### A search among crystals that contain phosphorus for a chosen estimated Vickers hardness

The task: among 11 crystals that contain phosphorus, find one with an estimated Vickers hardness of 7.37 GPa, within 0.10 GPa. Each candidate is calculated in turn with PET-OMat-S in UPET 0.3.1.

The mean nearest-neighbour distance of every candidate is known from earlier calculations. Here they are.

```
candidate     structure  mean nearest-neighbour distance (Å)
Ga2InAsP2          Imm2                               2.4364
Al5GaAsP5          Pmm2                               2.3905
Al2GaAs2P            Cm                               2.4200
Al6Sb3As2P         P3m1                               2.5333
Al6Sb2AsP3           C2                               2.4624
In7As6P             R3m                               2.6575
Ga3B2P5             R3m                               2.1450
Al4As2PN             Cm                               2.1748
Al7As3P4            R3m                               2.4048
In3SbP2           I-4m2                               2.6481
AlGa4InAs3P3         P1                               2.4329
```

The choice is guided by earlier results. In crystals that contain phosphorus, a larger mean nearest-neighbour distance mostly comes with a lower estimated Vickers hardness.

Candidate one is Ga3B2P5. Its calculated estimated Vickers hardness is 9.60 GPa. Above target, so the search turns to a larger mean nearest-neighbour distance. Al5GaAsP5 has 2.3905 Å and gives 6.94 GPa. This falls short. A smaller mean nearest-neighbour distance should help, so Al4As2PN is tried. Its mean nearest-neighbour distance is 2.1748 Å, its result 7.41 GPa. That is close enough to 7.37 GPa. The search ends after three runs.